For CdSe (wurtzite), we are looking for the biaxial strain in the (10-10) plane that gives a volume per atom of 28.462 Å³ within 0.060 Å³. Each run is a Stillinger-Weber calculation in LAMMPS. For now, the set of settings we can run is limited to -1, 0, +1 and +2 %.

The first run, at 0 %, gives 27.681 Å³. Our current value is too low, and stretching a crystal usually gives it more volume. That tells us which side to search, so the next setting was +1 %, giving 28.053 Å³. A linear estimate from the last two runs points to about +2.1 %. The nearest available setting is +2 %, and it gives 28.428 Å³. This meets the target of 28.462 Å³ within the tolerance, and the search is finished.